Search of crystals of three elements for a wanted formation energy

For 16 crystals of three elements, the aim was to find one with a formation energy of -0.42 eV/atom, within 0.08 eV/atom. The formation energy was obtained one candidate at a time, with PBE in SIESTA 5.4.2. From earlier calculations, the following values of volume per atom are available for the candidates:

```
candidate             volume per atom (Å³)
Au2BrCl (P4/mmm)                      21.4
ScInN2 (C2/m)                         12.4
Mg2ZnAg3 (R-3m)                       18.8
ZrTi3N4 (I4/mmm)                      10.4
HfSnO4 (P2/c)                         12.6
TiNbSi2 (P-6m2)                       15.7
Cu2SO (R-3m)                          12.0
InAu2Pd (Pmmm)                        18.0
GaIn3Pt2 (P-4m2)                      21.9
GaIn3Sb4 (P-43m)                      35.3
ZrCuSi2 (P4/nmm)                      15.7
VCoSi (half-Heusler)                  13.3
Si3Ge8Sn3 (Cm)                        26.0
AlCuRh (Fmmm)                         14.1
ZrHf3N4 (R-3m)                        11.9
ZrHfMn (Imma)                         18.5
```

In the search, use was made of earlier results for crystals of three elements, which show that a higher formation energy is mostly found together with a larger volume per atom.

1. The search was started with HfSnO4, which gave -2.51 eV/atom.
2. Too low a result was obtained, and the next candidate, Si3Ge8Sn3, was picked for its larger volume per atom of 26.0 Å³. Its result is 0.07 eV/atom.
3. The last two results, joined by a straight line, reach the target at a volume per atom of about 23.5 Å³. The candidate nearest to this, GaIn3Pt2 (21.9 Å³), gave -0.43 eV/atom.

With this value the target of -0.42 eV/atom is reached within the tolerance, and this crystal was taken as the answer after three runs.